The question addressed here is at which biaxial strain in the (0001) plane the volume per atom of ReWSe2S2 (P-6m2) equals 19.154 Å³ to within 0.020 Å³. Calculations with r2SCAN+D3(BJ) in VASP 6.6.1 are used to answer it. The available runs are restricted to the settings 0, +0.75, +1.5 and +2.25 %.

A first calculation at 0 % gives 18.832 Å³. It is known that stretching a crystal usually gives it more volume. With the present value too low, the appropriate next setting is +0.75 %, and it gives 18.990 Å³. A linear estimate from the last two runs places the target near +1.53 %. The closest setting available, +1.5 %, yields 19.143 Å³. This meets the target within the tolerance, and the search is concluded.